I looked for the biaxial strain in the (001) plane at which ZrO2 (P4_2/nmc) has a minimum direct gap of 5.044 eV, allowing 0.010 eV either way, and used r2SCAN in Quantum ESPRESSO 7.5 for every run. All structures come from an earlier relaxation with PBE, and I used them as they were. The available settings are -3.6, -2.4, -1.2 and 0 %. No runs are possible between or beyond these values.

At 0 %, the first run gave 4.774 eV. Starting from the extreme setting gave a result below the target, so there was only one direction left to go. I moved to -2.4 %, and the result was 4.954 eV.

A linear estimate from the last two runs points to about -3.6 %. I used -3.6 %, the closest available setting, and it gave 5.045 eV. Since this lies within the tolerance, no further runs were needed. The search took three runs in total.